## Finding the strain along a shortest lattice vector under uniaxial stress that gives Sb4Te4SeS (single layer) its target mean nearest-neighbour distance

This search fixes the strain along a shortest lattice vector under uniaxial stress for which Sb4Te4SeS (single layer) reaches a mean nearest-neighbour distance of 2.9235 Å, give or take 0.0020 Å. Calculations: CHGNet 0.3.0, the chgnet package. The only settings we can calculate are -2, -1, 0, +1 and +2 %.

We start at 0 % and get 2.8931 Å. Too low so far, and the direction is unclear from a single run. We add a run at +1 %: 2.8900 Å. The last change takes us further off. A run at -1 %, on the other side, yields 2.8977 Å.

The value moves toward the target but does not reach it, so we go further to -2 %: 2.9239 Å. The value is close enough to 2.9235 Å, so the search closes after four runs. We interpolate between runs and find that exactly 2.9235 Å corresponds to about -1.98 %.

All runs so far appear here in order:

```
strain (%)  mean nearest-neighbour distance (Å)
0                                        2.8931
1                                        2.8900
-1                                       2.8977
-2                                       2.9239
```